At which biaxial strain in the plane normal to [001] does the pressure of Sc (hcp) reach -2.2 GPa, within 0.2 GPa? We answer this with PBEsol calculations in the unnamed plane-wave code. The available settings are -3, -2.5, -2, -1.5, -1, -0.5, +1, +1.5, +2 and +3 %, and no others can be used for a run.

The first run, at +1 %, gives -0.8 GPa. The current value is too high, and since stretching a crystal lowers the pressure in it, we choose +1.5 % for the next run. It yields -1.2 GPa. A straight line through the last two runs reaches the target at about +2.75 %. The nearest setting available is +3 %, and it gives -2.3 GPa. With this, we are within the tolerance of the target, and no further runs are needed.

The following table summarises the runs discussed so far, from first to last.

```
strain (%),pressure (GPa)
1,-0.8
1.5,-1.2
3,-2.3
```